### Finding a crystal with a set density of states near the Fermi level among crystals that contain sulfur

Which of these 11 crystals that contain sulfur has a density of states near the Fermi level of 0.33 states/eV per atom, to within 0.01 states/eV per atom? We work through them one at a time with rSCAN in VASP 6.6.1. Keep in mind that the geometries were taken from an r2SCAN relaxation done beforehand. Each candidate's mean atomic mass is known in advance and given below.

| candidate | mean atomic mass (u) |
|---|---|
| Ag8S (Immm) | 99.4 |
| WMoS6 (P4mm) | 59.0 |
| Sr2RuS2O2 (Imm2) | 53.2 |
| Ti3NiS6 (R-3) | 39.5 |
| Cu2HgPbS4 (I-42m) | 82.9 |
| NaCu4S4 (P-3m1) | 45.0 |
| Cu4AgS4 (P-3m1) | 54.5 |
| Ga2TeS (P4/mmm) | 74.8 |
| CdPbSeS (P4/mmm) | 107.7 |
| ZnCuTeS (R3m) | 72.1 |
| NbMoS3 (P2_1/m) | 57.0 |

Earlier results for crystals that contain sulfur show that those with a higher mean atomic mass mostly have a lower density of states near the Fermi level. We use this to guide the choice among the candidates. First up is Sr2RuS2O2, with a result of 0.43 states/eV per atom. To bring the value down we choose a higher mean atomic mass: Ga2TeS has 74.8 u and gives 0.33 states/eV per atom. That is close enough to 0.33 states/eV per atom, and this crystal is the one we were after.